### Determining the pressure needed for a given lattice parameter c of CaCrO4 (I4_1/amd)

Here the aim is to adjust the pressure until the lattice parameter c of CaCrO4 (I4_1/amd) comes within 0.01 Å of 6.14 Å. Each run is a calculation with PBEsol in Quantum ESPRESSO. It should be kept in mind that runs are possible at 0, 2.5, 5 and 10 GPa and at no other settings.

At 0 GPa, the calculated value is 6.21 Å. Our result is too high, and we use what is known to decide the next step. As pressure usually shortens the lattice parameters, the appropriate setting is 2.5 GPa. With it we obtain 6.17 Å. A linear estimate from the last two runs places the target near 4.4 GPa. The closest setting we can use is 5 GPa, and there the result is 6.14 Å. This lies within the tolerance, and we stop the search at this point.